Locating the share of Pt replaced by Ni that yields a desired bulk modulus for TiPtGe (half-Heusler)

Using the unnamed code with HISS, we search for the share of Pt replaced by Ni that brings the bulk modulus of TiPtGe (half-Heusler) to 175.33 GPa within 0.40 GPa. The accessible settings are restricted to 0, 25, 50, 75 and 100 %.

We start at 25 % and obtain 180.65 GPa. With the result above the target and only one point available, a run at 75 % tests the direction. It returns 176.38 GPa. The step was too small, though correctly directed. The next run, at 100 %, gives 175.31 GPa. This value falls inside the tolerance, which concludes the search. Linear interpolation places exactly 175.33 GPa at roughly 99.5 %.